**A search over share of Ti replaced by Sb for the wanted lattice parameter a of TiO2 (Pnma)**

The goal is a lattice parameter a of 9.5850 Å for TiO2 (Pnma), within 0.0200 Å. We look for the share of Ti replaced by Sb that gives it. The runs use r2SCAN in the unnamed plane-wave code. The catch is that runs exist for 0, 6.25, 12.5 and 25 % and for nothing in between.

Start with 25 %. The value comes out at 9.7209 Å. With the extreme setting yielding an excessive value in the first run, the remaining candidates all lie on a single side. The subsequent calculation at 6.25 % returns 9.4745 Å. A linear estimate from the last two points puts the target near 14.7 %. We run at 12.5 %, the closest available setting. That gives 9.5735 Å. That result falls inside the tolerance. The search ends here, with three runs in total.